**A target minimum direct gap among crystals that contain silicon**

Sought: a crystal among 15 crystals that contain silicon with a minimum direct gap of 6.635 eV, to within 0.200 eV. Calculations use r2SCAN+rVV10 in VASP, one candidate after another. The crystal structures were relaxed beforehand with PBE. The table gives the mean atomic mass, already known, for every candidate.

```
candidate     structure  mean atomic mass (u)
Si5PbN8            R-3m                  32.8
Mg4SiGe2SnN8         P1                  31.3
ZrSi3O8            C2/m                  25.3
Si4Ge              R-3m                  37.0
SiGeSn2O8          Pmmm                  38.8
Cd2SiSnN4            Pc                  53.5
Zr5SiN8           F-43m                  42.6
SiGe2              P3m1                  57.8
SiGe               P3m1                  50.4
CdCu2SiTe4        I-42m                  97.2
Si2SnO6            C222                  30.1
MgSiO3              R-3                  20.1
TiSiO4             Cmmm                  23.3
Si7Ge5             P3m1                  46.6
Si3N4            P6_3/m                  20.0
```

For crystals that contain silicon, earlier results show that the minimum direct gap is mostly smaller when the mean atomic mass is higher, so the next candidate is chosen with that in mind.

Calculated first, Si5PbN8 gives a minimum direct gap of 1.398 eV. Too low, so the search moves to a lower mean atomic mass. MgSiO3, at 20.1 u, gives 6.614 eV. This crystal meets the target within the tolerance, which ends the search.